Setting the band gap of Ba2TeS (R-3m) through the biaxial strain in the (0001) plane

To find the biaxial strain in the (0001) plane for which the band gap of Ba2TeS (R-3m) is 2.00 eV (within 0.01 eV), I ran a series of r2SCAN calculations in VASP. Only -1.5, -0.75, 0, +0.75 and +1.5 % can be used as settings.

At 0 %, the first calculation yields 1.96 eV. This is below the target, and a single run does not show which way to go, so I made a second run at -0.75 %. It gives 1.91 eV. A straight line through the last two runs reaches the target at about +0.60 %. The nearest available setting is +0.75 %, which gives 2.00 eV. This falls within the tolerance, which ends the search after three runs.